Matching a set effective hole mass within crystals of space group P4/mmm

Candidates: 13 crystals of space group P4/mmm. Target: an effective hole mass of 0.29 mₑ, within 0.04 mₑ. Method r2SCAN+rVV10, code VASP, one candidate per run.

The table lists the minimum direct gap of every candidate, taken from earlier calculations.

| candidate | minimum direct gap (eV) |
|---|---|
| SrMgO2 | 2.61 |
| TiSnPb2O6 | 2.17 |
| Ba2TiPbO6 | 1.65 |
| LuMgNO | 1.27 |
| Ca2SO | 2.72 |
| SrMgS2 | 2.25 |
| ZrTiPb2O6 | 2.02 |
| SrMgTe2 | 0.99 |
| Ag2ClF | 2.67 |
| NaScSn2O6 | 2.86 |
| LaScAl2O6 | 2.94 |
| HfTiPb2O6 | 1.98 |
| SrMgSe2 | 1.54 |

The choice follows a trend seen in earlier results for crystals of space group P4/mmm: where the minimum direct gap is larger, the effective hole mass is mostly larger. Starting with ZrTiPb2O6 gives an effective hole mass of 0.46 mₑ. Since the value is above the target, a candidate with a smaller minimum direct gap follows: Ba2TiPbO6, at 1.65 eV. Result: 1.30 mₑ. The result for Ba2TiPbO6 moved away from the target, against the rule of thumb. Minimum direct gap alone does not decide the outcome. The search continues. To bring the value down, SrMgTe2 is taken next, with a smaller minimum direct gap of 0.99 eV. It gives 0.29 mₑ. The target value 0.29 mₑ is met by this crystal, and the search stops.